Finding a crystal with a target maximum zone-centre phonon frequency without LO shift among crystals of space group P-1

Among 8 crystals of space group P-1, which has a maximum zone-centre phonon frequency without LO shift of 440 cm⁻¹, within 20 cm⁻¹? To find out, we calculated the maximum zone-centre phonon frequency without LO shift of one candidate at a time with PET-MAD-S 1.6 in UPET 0.3.1. Earlier calculations give the mean nearest-neighbour distance of every candidate. These values are collected in the table below.

| candidate | mean nearest-neighbour distance (Å) |
|---|---|
| Ta2NbWS8 | 2.4141 |
| AlCuPt2F12 | 1.8846 |
| LuAgSb4O12 | 1.9728 |
| Cs2SiTe4 | 2.8977 |
| AlAuPt2F12 | 1.8922 |
| AlAgPt2F12 | 1.8910 |
| HfNF | 2.0566 |
| TaVO5 | 1.7944 |

For crystals of space group P-1, earlier results indicate that the maximum zone-centre phonon frequency without LO shift is mostly lower where the mean nearest-neighbour distance is larger. The choice of candidates follows this trend.

We started with Cs2SiTe4, which gives 407 cm⁻¹.

The value lies below the target. A crystal with a smaller mean nearest-neighbour distance is therefore next: Ta2NbWS8, whose mean nearest-neighbour distance is 2.4141 Å. It gives 445 cm⁻¹.

With this result, the crystal is identified after two runs.